For Li2ZrTeO6 (R3), the aim is a volume per atom of 10.94 Å³, within 0.02 Å³, and the biaxial strain in the (0001) plane needed for it is sought through calculations with PBE in the unnamed plane-wave code. Runs could be performed at -1.6, -0.8, 0, +0.8 and +1.6 % and at no other settings.

The first run, at 0 %, gives 11.05 Å³. Here the value was too high, and stretching a crystal usually gives it more volume. The next setting chosen on that basis was −1.6 %, giving 10.83 Å³. By a linear estimate from the last two runs, the target lies at about −0.80 %. At −0.8 %, the nearest setting available, the value is 10.94 Å³. The result falls within the tolerance, which concluded the search.

In the table that follows, the runs discussed above are given in chronological order.

| strain (%) | volume per atom (Å³) |
|---|---|
| 0 | 11.05 |
| −1.6 | 10.83 |
| −0.8 | 10.94 |